Choice of biaxial strain in the (100) plane for a target density in TiTaGe4 (F222)

The task in this entry is to find the biaxial strain in the (100) plane at which the density of TiTaGe4 (F222) comes to 8.844 g/cm³, with a tolerance of 0.008 g/cm³. I use MACE-MPA-0 in MACE 0.3.16. Calculations can be done at -0.5, 0, +0.5 and +1 % and at no other settings.

At +1 % the result is 8.791 g/cm³. Because stretching a crystal usually lowers its density, a value that is too low tells me which side to search. I choose 0 % and obtain 8.905 g/cm³.

On a straight line through the last two runs the target lies at about +0.54 %, so I go to +0.5 %, the nearest setting on offer. It gives 8.848 g/cm³. This meets the target of 8.844 g/cm³ within the tolerance, so no further run is needed.